Using TPSS in VASP, we calculate the electron affinity of 8 films that contain aluminium one by one until one reaches 2.903 eV within 0.010 eV. A relaxation with PBEsol precedes these calculations and fixes the structures. Each candidate already has a calculated band gap, shown in the table.

```
candidate            crystal structure                    film  band gap (eV)
Al2PN(11-20)                       R3m                   6.9 Å            1.5
Al5As2P3(11-20)                    R3m                   7.9 Å            1.3
AlN(10-10)                    wurtzite                   8.1 Å            2.7
Ga3AlAs4(11-20)                   P3m1                  10.0 Å            1.3
Al2BSbAs2(100)                    Imm2                   3.9 Å            1.7
AlGa2SbP2(11-20)                     –  8 Å, Sb at the surface            0.9
GaAlP2(11-20)                     P3m1                   7.7 Å            1.9
Al2Ga4BiSbP4(11-20)                  –  8 Å, Bi at the surface            0.9
```

The choice follows a trend in earlier results for films that contain aluminium: a larger band gap usually comes with a smaller electron affinity. The first candidate is Al2Ga4BiSbP4(11-20), and its electron affinity comes out as 3.900 eV. The result exceeds the target. We therefore pick AlN(10-10), whose band gap is larger at 2.7 eV, and obtain 2.910 eV. With this result the search finds its crystal and stops after two runs.